Our question is simple to state: what biaxial strain in its plane brings the work function of VClO (single layer) to 5.436 eV, to within 0.020 eV? Calculations with LDA in SIESTA 5.4.2 will tell us. Runs are available at 0, +1.2, +2.4 and +4.8 % and at no other settings.

Starting at 0 %, the calculation returns 5.269 eV. The value from the first run, made at the end of the range, is too low. The remaining settings all lie on one side, so +1.2 % comes next. It yields 5.347 eV. A linear estimate from the last two runs points to about +2.6 %. The nearest setting available is +2.4 %, and there the result is 5.427 eV. We are now close enough to the target of 5.436 eV, and the search is complete after three runs.

The table below lists every run described above, in the order in which it was made.

| strain (%) | work function (eV) |
|---|---|
| 0 | 5.269 |
| 1.2 | 5.347 |
| 2.4 | 5.427 |